LAK calculations in VASP 6.6.1 are used to find, among 14 crystals of 5 elements, one with a band gap of 2.27 eV. A result within 0.20 eV counts as a match. Candidates are calculated one by one. All calculations start from structures that had been relaxed with PBE.

Known values of mean atomic mass for the candidates:

```
candidate              mean atomic mass (u)
SrCaNbFeO6 (F-43m)                    37.24
KScTaBiO6 (P4mm)                      57.00
Sc2AlGaIn2N6 (Pmm2)                   41.69
MgMn6AlGa2As3 (P-6m2)                 57.32
ZrSi2GeN4O2 (P1)                      30.80
Ge2BiSbTeSe4 (Cm)                    102.16
Al2Ga3InAs4N2 (Cm)                    58.80
ZrHfSiGeO8 (I-4m2)                    41.54
Ru2PbAs2H2O10 (C2/m)                  42.42
BaSrTiRuO6 (P4mm)                     46.99
AlFeBiAsO6 (R3)                       46.27
Al3In3Sb2AsP3 (P31m)                  69.73
YScAlGaN4 (P2/m)                      35.82
NaZrTiBiO6 (Cm)                       46.71
```

Within crystals of 5 elements, the band gap is mostly smaller where the mean atomic mass is higher. Earlier results show this trend. It guides which candidate comes next.

MgMn6AlGa2As3 is calculated first. It gives 0.00 eV. Below the target. The search turns to ZrSi2GeN4O2, whose mean atomic mass is 30.80 u, a lower value. Its result is 3.91 eV. The last two points, joined by a straight line, reach the target near a mean atomic mass of 41.92 u. Sc2AlGaIn2N6 is the nearest candidate left (41.69 u). It gives 2.25 eV. The search ends with this crystal, after three runs. Its result is within the tolerance.